Objective: a formation energy of −2.69 eV/atom ± 0.10 eV/atom among 10 crystals of three elements. Method: PBEsol in CP2K, one candidate per run.

The volume per atom of each candidate is known from earlier calculations and is listed below.

| candidate | structure | volume per atom (Å³) |
|---|---|---|
| ZrHf3O8 | Amm2 | 10.8 |
| Sb4Te3S3 | Cm | 27.9 |
| NiPt3Si4 | Cm | 14.2 |
| ScCu2Si2 | I4/mmm | 14.3 |
| MnCdSe2 | R-3m | 21.1 |
| ZrHfO4 | I4_1/a | 11.0 |
| ZrCu2Hg | Heusler | 15.8 |
| ZrRu6Si6 | P6/mmm | 14.3 |
| KCdBi | P4/nmm | 33.7 |
| Al4GaP5 | I-4 | 20.7 |

Earlier results for crystals of three elements show that those with a larger volume per atom mostly have a higher formation energy. This guides the choice of candidates.

The first candidate is ZrRu6Si6. Its formation energy comes out as −0.44 eV/atom. This is too high, so a crystal with a smaller volume per atom is next: ZrHf3O8, with 10.8 Å³. It gives −3.66 eV/atom. The last two results, joined by a straight line, point to a volume per atom of roughly 11.9 Å³. Next: ZrHfO4 (11.0 Å³), result −3.61 eV/atom. Since the result is below target, NiPt3Si4 is chosen for its larger volume per atom of 14.2 Å³. It gives −0.70 eV/atom. Result of four runs: the target of −2.69 eV/atom was not reached. According to the data collected and the rule used to choose candidates, the wanted crystal should have its volume per atom between 11.0 Å³ and 14.2 Å³. No untried candidate lies in that interval. The nearest value was −3.61 eV/atom, for ZrHfO4.